The question here is at which biaxial strain in the (0001) plane the mean nearest-neighbour distance of BN (wurtzite) reaches 1.5673 Å, within 0.0010 Å. We answer it with GFN1-xTB calculations in tblite. Runs can be done at -0.75, 0, +0.75 and +1.5 %, but not at any setting in between or beyond.

At 0 %, the first result is 1.5645 Å. The value we have is too low, and we know that stretching a crystal usually moves its atoms apart. That points us to +1.5 %. This run gives 1.5696 Å.

Drawing a straight line through the last two points puts the target near +0.82 %, so we run at +0.75 %, the closest setting available, and get 1.5694 Å. We stop here without a hit. The results for 0 % and +0.75 % bracket 1.5673 Å, and no setting lies between these two. Neither is within the tolerance. The closer one is +0.75 %, giving 1.5694 Å, and a straight-line estimate puts the target at about +0.43 %.